The question considered here is which of 8 crystals of space group P4_12_12 has an elastic constant C44 of 29.18 GPa, within 2.00 GPa. The elastic constant C44 is calculated for one candidate at a time with PBEsol in VASP. Previous calculations have established the mean nearest-neighbour distance of all candidates. The values are collected in the table that follows.

```
candidate  mean nearest-neighbour distance (Å)
GeO2                                      1.75
LiInO2                                    1.97
LiAlO2                                    1.81
SiSe2                                     2.28
LiScO2                                    1.96
CO2                                       1.37
SiO2                                      1.62
SiS2                                      2.12
```

Among crystals of space group P4_12_12, a larger mean nearest-neighbour distance has generally gone together with a lower elastic constant C44 in earlier results, and the search makes use of this.

Starting with LiInO2, one obtains an elastic constant C44 of 23.65 GPa. Being too low, this result points to a crystal with a smaller mean nearest-neighbour distance. The choice falls on LiScO2 (1.96 Å), which yields 30.09 GPa. The search thus ends with this crystal, whose value matches the target of 29.18 GPa within the tolerance.